The task is to find, among 12 crystals that contain oxygen, a crystal whose volume per atom is 14.018 Å³ to within 0.200 Å³. Each candidate is calculated in turn with TPSS, using VASP 6.6.1. For each candidate we already know the mean atomic mass, as listed below.

| candidate | structure | mean atomic mass (u) |
|---|---|---|
| ZnAl4CdO8 | F-43m | 30 |
| ZrO2 | fluorite | 41 |
| Mg2SnO4 | spinel | 33 |
| Sr2NbSbO6 | Pmm2 | 49 |
| ZrO | P-62m | 54 |
| CdO | rock salt | 64 |
| Mg5ZnO6 | Cmmm | 24 |
| BaSrHfTiO6 | Pmm2 | 55 |
| CuO | wurtzite | 40 |
| YScTaNbO8 | P2 | 45 |
| Sr3Hf2SnO9 | P4/mmm | 59 |
| PbZrO3 | cubic perovskite | 69 |

For crystals that contain oxygen, earlier results suggest that a higher mean atomic mass mostly goes with a larger volume per atom. This trend helps us decide which candidate to try next.

As a first candidate we take YScTaNbO8, which gives 12.389 Å³.

Too low. A crystal with a higher mean atomic mass should bring us closer, so we try BaSrHfTiO6 with 55 u, which gives 13.471 Å³.

A straight line through the last two results puts the target at a mean atomic mass of about 60 u. Of the candidates left, Sr3Hf2SnO9 is closest, at 59 u. It gives 13.948 Å³.

This is the crystal we wanted, found after three runs.